A target mean nearest-neighbour distance among crystals of space group R-3m

This search looks for a crystal with a mean nearest-neighbour distance of 2.105 Å, within 0.040 Å, among 11 crystals of space group R-3m. The mean nearest-neighbour distance is calculated with PET-OMat-S in UPET 0.3.1, one candidate at a time.

Each candidate's mean atomic mass is available before the search starts. The values are as follows.

| candidate | mean atomic mass (u) |
|---|---|
| Fe2Ni2AsP | 55.8 |
| Bi3Sb2Te5 | 150.8 |
| MgPt | 109.7 |
| LiTiO2 | 21.7 |
| ZnP3 | 39.6 |
| LiMnS2 | 31.5 |
| TiCdBi2 | 144.6 |
| GdYBi2 | 166.0 |
| NaPH6 | 7.5 |
| InBiTe2 | 144.8 |
| Nb2W3Mo3 | 128.1 |

In earlier results for crystals of space group R-3m, the mean atomic mass and the mean nearest-neighbour distance mostly rise together. Candidates with a higher mean atomic mass are therefore expected to have a larger mean nearest-neighbour distance. This guides the choice.

1. MgPt is calculated first. It gives 2.733 Å.
2. The result lies above the target. The search moves to a lower mean atomic mass. The next candidate is LiMnS2, with 31.5 u. It yields 2.491 Å.
3. The value exceeds the target. A crystal with a lower mean atomic mass is chosen next: NaPH6, at 7.5 u. It gives 1.625 Å.
4. The linear estimate through the last two points is a mean atomic mass of about 20.8 u. No remaining candidate matches it exactly. LiTiO2 is nearest, at 21.7 u, and gives 2.079 Å.

This crystal meets the tolerance. The search among candidates is complete.